The candidates are 10 point defects in crystals that contain hafnium. The goal is a defect formation energy of -1.90 eV, within 0.20 eV. We calculate the defect formation energy of one candidate after another, with PBEsol in VASP. Earlier calculations provide the maximum shift of a host atom. The table shows it for each candidate.

```json
[
  {"candidate": "HfTiN2", "crystal structure": "P-6m2", "defect": "H interstitial, cell of 37 atoms", "max. shift of a host atom (Å)": 0.1},
  {"candidate": "Hf2TiCN2", "crystal structure": "P-3m1", "defect": "N-on-C antisite, cell of 24 atoms", "max. shift of a host atom (Å)": 0.0},
  {"candidate": "HfTaSi2", "crystal structure": "P4/mmm", "defect": "Hf vacancy, cell of 31 atoms", "max. shift of a host atom (Å)": 0.2},
  {"candidate": "ZrHfN2", "crystal structure": "P-3m1", "defect": "Zr-on-Hf antisite, cell of 32 atoms", "max. shift of a host atom (Å)": 0.0},
  {"candidate": "ZrHfC2", "crystal structure": "P4/nmm", "defect": "C vacancy (next to 1 Hf and 5 Zr), cell of 31 atoms", "max. shift of a host atom (Å)": 0.1},
  {"candidate": "HfMoPb2S4", "crystal structure": "P-6m2", "defect": "Hf vacancy, cell of 31 atoms", "max. shift of a host atom (Å)": 0.2},
  {"candidate": "HfTiSi4", "crystal structure": "Amm2", "defect": "Hf vacancy, cell of 29 atoms", "max. shift of a host atom (Å)": 0.2},
  {"candidate": "ZrHf2TiN4", "crystal structure": "P2/m", "defect": "Hf-on-Zr antisite, cell of 32 atoms", "max. shift of a host atom (Å)": 0.0},
  {"candidate": "Hf4BN3", "crystal structure": "Pm-3m", "defect": "N vacancy, cell of 31 atoms", "max. shift of a host atom (Å)": 0.1},
  {"candidate": "ZrHfO4", "crystal structure": "P2_1", "defect": "Hf vacancy, cell of 23 atoms", "max. shift of a host atom (Å)": 0.8}
]
```

Earlier results for point defects in crystals that contain hafnium help here. In these, the defect formation energy is mostly higher when the maximum shift of a host atom is larger.

Start with the N vacancy in Hf4BN3. The result is 3.91 eV. Above the target. The next candidate, the N-on-C antisite in Hf2TiCN2, has a smaller maximum shift of a host atom of 0.0 Å. It gives -2.03 eV. The result meets -1.90 eV. This is the crystal we sought, found after two runs.